# Searching crystals that contain scandium for a crystal with a chosen band gap

This search aims to find which of 9 crystals that contain scandium reaches a band gap of 1.20 eV, to within 0.08 eV. The calculations use r2SCAN in the unnamed plane-wave code, one crystal after another.

Previous calculations supply the starting point here, namely the volume per atom of each candidate:

| candidate | structure | volume per atom (Å³) |
|---|---|---|
| ScInSe2 | R3m | 25.566 |
| ScGaN2 | Pmmn | 10.408 |
| ScInN2 | Imma | 12.025 |
| LaScGa2O6 | I-42m | 10.971 |
| ScIn3 | Cu3Au type | 22.659 |
| NaSc2AgTeSe3 | Pmmm | 22.737 |
| YSc2N3 | P2_1/m | 12.485 |
| ScTe | NiAs type | 25.663 |
| Sc4AlCu3 | Im-3m | 17.684 |

Past results for crystals that contain scandium suggest that a larger volume per atom mostly comes with a smaller band gap. The search leans on that tendency when picking candidates.

The first candidate is YSc2N3, and its band gap comes out at 0.41 eV. Being too low, the result points towards a smaller volume per atom, so ScGaN2 is tried next. Its volume per atom is 10.408 Å³, and it yields 1.88 eV. Following a straight line through the last two points leads to a volume per atom of about 11.369 Å³. The best match left is LaScGa2O6, with 10.971 Å³, and the calculation returns 3.61 eV. The result for LaScGa2O6 does not follow the rule of thumb and ends up further from the target. Clearly the volume per atom is not everything, and the search proceeds. Since the value is above the target, the search moves to a crystal with a larger volume per atom, namely ScInN2 (12.025 Å³), which gives 1.19 eV. This result is close enough to the target of 1.20 eV, which makes this crystal the one sought.